Here 13 crystals that contain magnesium are screened for an elastic constant C44 of 33.70 GPa, within 3.00 GPa. The elastic constant C44 of each candidate is computed separately with MACE-MPA-0 in MACE. The table below lists the volume per atom for each candidate. The values come from earlier calculations.

```
candidate	volume per atom (Å³)
Na4MgAu (I422)	29.05
Mg2Cd2SO3 (P4/mmm)	14.00
Mg2SiSnN4 (I-4)	12.61
LuMg (CsCl type)	26.01
Mg4SnO5 (R-3m)	10.91
LiMg (CsCl type)	20.31
Mg3HgSe2S2 (P3m1)	26.22
Li2MgPb (P6_3/mmc)	22.72
MgF2 (rutile)	11.42
Mg3Hf4SnO12 (Im-3)	12.10
MgCu2Sn (P6_3/mmc)	16.78
MgRu2 (cubic Laves)	16.05
CaMgZr2P4 (P4/mmm)	19.66
```

Earlier results for crystals that contain magnesium point to a relation between volume per atom and elastic constant C44. A larger volume per atom mostly comes with a lower elastic constant C44. The search is guided by this relation.

Beginning with Mg2SiSnN4, the calculated elastic constant C44 is 113.88 GPa. Since the result is too high, Na4MgAu is chosen next for its larger volume per atom of 29.05 Å³. It yields 7.13 GPa. Line through the last two results: volume per atom ≈ 24.96 Å³. Nearest candidate left is LuMg at 26.01 Å³. It gives 38.26 GPa. A straight line through the last two points indicates a volume per atom of about 26.46 Å³, and Mg3HgSe2S2, whose volume per atom of 26.22 Å³ is the nearest among the rest, returns 15.17 GPa. The four runs did not yield a crystal that meets the target of 33.70 GPa. On the basis of the results and the search rule, such a crystal would have a volume per atom between 26.01 Å³ and 26.22 Å³. There is no remaining candidate in that range. The closest value obtained was 38.26 GPa, for LuMg.